The task: find the pressure at which Mg2ZnCdO4 (R-3m) has a density of 6.5 g/cm³, to within 0.1 g/cm³. We compute with LDA in SIESTA. The set of possible settings consists of 0, 5, 10 and 15 GPa and nothing in between.

We start at 0 GPa and obtain 6.0 g/cm³. The current result is too low. We use the fact that pressure raises the density and choose 10 GPa as the next setting. This run gives 6.3 g/cm³. Through the last two results, a straight line hits the target near 16.7 GPa. At 15 GPa, the nearest setting we can use, we get 6.5 g/cm³. With this run the target 6.5 g/cm³ is met within the tolerance. The search is complete after three runs.